Calculations with PBEsol in VASP 6.6.1 determine at which biaxial strain in the (001) plane the volume per atom of NiCuPtMo9 (P4mm) comes to 14.651 Å³ within 0.007 Å³. The available settings are limited to 0, +0.8, +1.6 and +2.4 %.

We start at 0 % and obtain 14.502 Å³. So far the result is too low. From physics, stretching a crystal usually gives it more volume. This points to +0.8 %, and the run gives 14.557 Å³.

From a straight line through the two most recent runs, the target lies at roughly +2.17 %. At +2.4 %, the closest available setting, we find 14.647 Å³. The result meets the target of 14.651 Å³ within the tolerance, so the search stops after three runs.